### Adjustment of share of Ge replaced by C to set the Poisson's ratio of Ge (diamond)

At which share of Ge replaced by C does the Poisson's ratio of Ge (diamond) come to 0.244, within 0.006? Runs with PET-OMAD-S in UPET were made to find out. No runs were possible between or beyond the listed settings, which were 0, 37.5, 50, 87.5 and 100 %.

The search began at 37.5 %, which gave 0.228.

The result fell short of the target, but a single run gave no direction. A second run at 50 % gave 0.185.

The last step had gone the wrong way, so the next run was made on the other side, at 0 %. It gave 0.242.

The result fell within the tolerance, and no further runs were needed.